Search over biaxial strain in the (001) plane for MgSn5O6 (P4mm). Target band gap: 0.618 eV within 0.030 eV. Each run is a revPBE+D3 calculation in SIESTA 5.4.2. Relaxation of the structures preceded these runs and used PBE+D3(BJ). The available settings are -1.2, 0, +1.2 and +2.4 %. No others can be run.

At -1.2 %, the first calculation gives 0.272 eV. An extreme setting was used for the first run. The value it gave was too low. The search can only move one way from there. 0 % came next. It gave 0.454 eV. Drawing a straight line through the two latest runs points to about +1.1 %. So the next run is at +1.2 %, which gives 0.628 eV. The value is within the tolerance. The target was 0.618 eV. Runs made: three runs.